# Finding a crystal with a chosen electron affinity among films with (010) faces

To find which of 11 films with (010) faces has an electron affinity of 3.665 eV within 0.090 eV, I calculated the electron affinity for one candidate at a time with r2SCAN in VASP. Before these calculations, the structures had been relaxed with a different method, PBEsol.

For each candidate, the band gap is known from earlier work. The table lists them.

| candidate | crystal structure | film | band gap (eV) |
|---|---|---|---|
| Al2GaSb3(010) | Imm2 | 13.0 Å | 0.81 |
| Ga2HgSe2(010) | C2/m | 7.5 Å | 0.88 |
| Ta2O5(010) | Cmmm | 6.5 Å | 2.38 |
| Al4SbAs2P(010) | Cm | 10.2 Å | 0.93 |
| Si2Sn(010) | Imm2 | 6.1 Å, H-capped | 1.30 |
| Sc2GaN3(010) | Immm | 8.9 Å | 1.33 |
| Al3SbAsP(010) | Cm | 8.2 Å | 1.32 |
| Al2B2PN3(010) | Cm | 5.4 Å | 2.28 |
| NbNO(010) | P2_1/c | 5.0 Å | 1.20 |
| Ge5Te4S(010) | Cm | 8.2 Å | 0.78 |
| BaCSNCl(010) | P2_1/m | 6.9 Å | 4.28 |

Among films with (010) faces, a larger band gap has mostly gone together with a smaller electron affinity in earlier results, and we can use that to pick candidates. I started with Al2B2PN3(010), which gives 2.779 eV. We are below the target, so I chose Sc2GaN3(010), which has a smaller band gap (1.33 eV). The calculation gives 2.822 eV. That is too low, so the next candidate should have a smaller band gap: Ge5Te4S(010), with 0.78 eV. It gives 4.003 eV. The linear estimate through the last two runs is a band gap near 0.94 eV. The best match left is Al4SbAs2P(010), with 0.93 eV, giving 4.544 eV. Contrary to the rule of thumb, Al4SbAs2P(010) ends up further from the target, so other things besides the band gap matter. We are above the target, so I chose Si2Sn(010), which has a larger band gap (1.30 eV). The calculation gives 3.658 eV. So this crystal is the one, found after five runs.